**Screen of crystals that contain selenium by density**

The target is a density of 2.64 g/cm³, with a tolerance of 0.06 g/cm³, among 8 crystals that contain selenium. Each candidate is calculated in turn with PBE+D3 in CP2K 2026.2. Below, each candidate is shown with its mean atomic mass, which is available in advance.

| candidate | structure | mean atomic mass (u) |
|---|---|---|
| Ga2TeSe | R3m | 87 |
| Na2Se | antifluorite | 42 |
| Zn2Cd2SeS3 | Pm | 66 |
| BiSb3Se6 | R3m | 105 |
| GaTlTeSe | P-6m2 | 120 |
| BaSe2 | C2/c | 98 |
| ZnCu2SnSe3S | Cm | 73 |
| MgZn3Se4 | Cm | 67 |

Earlier results for crystals that contain selenium show that those with a higher mean atomic mass mostly have a higher density. This guides the choice of candidates.

1. Starting with Zn2Cd2SeS3, the calculation gives 4.75 g/cm³.
2. With the result too high, Na2Se follows, having a lower mean atomic mass of 42 u. It gives 2.64 g/cm³.

This crystal is the one that was looked for, found after two runs.